### Screening crystals that contain nickel by maximum instantaneous d-shell moment

Among 13 crystals that contain nickel, we look for one with a maximum instantaneous d-shell moment of 1.051 μB, within 0.040 μB. We calculate candidates one by one with PBEsol+DMFT in w2dynamics. r2SCAN supplies the relaxed structures on which these calculations rest. DMFT describes the paramagnet at 600 K.

The table lists the maximum lasting d-shell moment of every candidate, taken from earlier calculations.

```
candidate    structure  max. lasting moment of a d shell (μB)
Zr6In2Ni         P-62m                                   0.04
VGaNi2         Heusler                                   0.43
NiBiO3             R3m                                   0.58
Sr2NiCuSb2       P-6m2                                   0.30
Al3Ni2           P-3m1                                   0.02
Ba6Ni5O15          R32                                   1.92
Mn4Ga5Ni        P4/mmm                                   2.81
K2NiCl4         P4/mmm                                   1.83
NiPtGe          P4/nmm                                   0.03
In3Ni2Au          Cmmm                                   0.07
In3NiPd           P3m1                                   0.03
SrTaNiAs2        I-4m2                                   0.08
Al2Ni2CuAg5         Pm                                   0.42
```

Earlier results for crystals that contain nickel show that those with a larger maximum lasting d-shell moment mostly have a larger maximum instantaneous d-shell moment. We use this to guide the choice.

For Ba6Ni5O15, our first candidate, the maximum instantaneous d-shell moment is 1.950 μB. Since the value lies above the target, we move to a smaller maximum lasting d-shell moment and take NiBiO3, at 0.58 μB. It yields 1.370 μB. We need a lower value, so we choose SrTaNiAs2, with a smaller maximum lasting d-shell moment of 0.08 μB. Its result is 0.991 μB. Too low. A larger maximum lasting d-shell moment should help, so we try Sr2NiCuSb2 (0.30 μB) and get 0.937 μB. Contrary to the rule of thumb, Sr2NiCuSb2 takes us further from the target. Clearly, the maximum lasting d-shell moment is not all that counts. We need a higher value, so we choose VGaNi2, with a larger maximum lasting d-shell moment of 0.43 μB. Its result is 1.926 μB. Too high. A smaller maximum lasting d-shell moment should help, so we try Al2Ni2CuAg5 (0.42 μB) and get 1.012 μB. This crystal meets the requirement, and we end the search.